The question addressed here is which biaxial strain in the (001) plane yields a volume per atom of 14.160 Å³ for Ba2LuCu3O6 (P4/mmm), within 0.020 Å³. It is answered by PET-MAD-S 1.6 calculations in UPET 0.3.1. Only the settings -2.4, -1.6, -0.8 and 0 % could be sampled in the runs.

The first calculation, at 0 %, gives 14.558 Å³.

The last value was found to be too high. This points to the side of -1.6 %, because stretching a crystal usually gives it more volume, and a value of 14.291 Å³ was obtained with that setting.

The last two runs define a straight line that meets the target near -2.39 %. The closest setting that can be used is -2.4 %, which gives 14.165 Å³.

This result meets the target within the tolerance. The search was accordingly concluded, three runs having been made in all.